The question is at which strain along [001] under uniaxial stress the volume per atom of ZnHgS2 (P2) reaches 19.797 Å³, within 0.010 Å³. I answer it with PET-OMAD-S calculations in UPET. I can run the calculations only at the following settings: -2.4, -1.2, 0, +1.2 and +2.4 %.

At -1.2 %, the first calculation yields 19.655 Å³. The result so far is too low. Since stretching a crystal usually gives it more volume, I move to +1.2 %, which gives 19.751 Å³. The linear estimate from the last two runs is about +2.3 %. The closest setting is +2.4 %. It gives 19.803 Å³. That meets the target of 19.797 Å³ within the tolerance, and the search ends after three runs.